# Step by step: choosing the share of Ti replaced by Hf for a wanted lattice parameter c in Y4Ti3SnO14 (R-3m)

Using PBE in SIESTA 5.4.2, we will search for the share of Ti replaced by Hf at which the lattice parameter c of Y4Ti3SnO14 (R-3m) comes to 18.09 Å, allowing a deviation of 0.02 Å. Keep in mind that runs can only be done at the following settings: 0, 33.3, 66.7 and 100 %.

To begin, a run at 0 % yields 17.81 Å.

Because we started at an extreme setting and the result was too low, there is only one direction left to go. Next comes 66.7 %, which gives 18.08 Å.

That is within the tolerance of the target, so the search is finished.